The aim is to determine the biaxial strain in the (0001) plane at which the minimum direct gap of SiGe4SnN8 (R3m) reaches 2.00 eV to within 0.01 eV. The question is addressed through calculations with r2SCAN in the unnamed code. Runs were possible at -1, -0.5, 0, +0.5 and +1 % only, and the discussion below is confined to these settings.

As a starting point, the calculation at 0 % gives 2.06 eV. The value lies above the target. To establish the direction of the dependence, the calculation is repeated at −0.5 %, where the result is 2.09 eV. From the last two runs, a linear estimate gives about +1.00 %. Of the available settings, +1 % lies closest, and it yields 2.00 eV. The deviation from the target is within the tolerance. The search is accordingly complete after three runs.